The aim was a maximum zone-centre phonon frequency without LO shift of 434 cm⁻¹ for MoSeS (single layer), within 1 cm⁻¹, by adjusting the biaxial strain in its plane. All runs were PBEsol calculations in GPAW. I should mention that I'm limited to 0, +1.2, +2.4 and +4.8 %, and runs at any other setting aren't possible.

To begin with I did a run at +4.8 % and got 416 cm⁻¹. The opening run took the setting at one limit of the range and fell short. Every remaining candidate therefore lay on one side, and +2.4 % came next, giving 429 cm⁻¹. Fitting a straight line to the last two runs points to about +1.5 %. The run at +1.2 %, as close to that as the settings allow, gave 434 cm⁻¹. That falls within the tolerance, so no further runs were needed.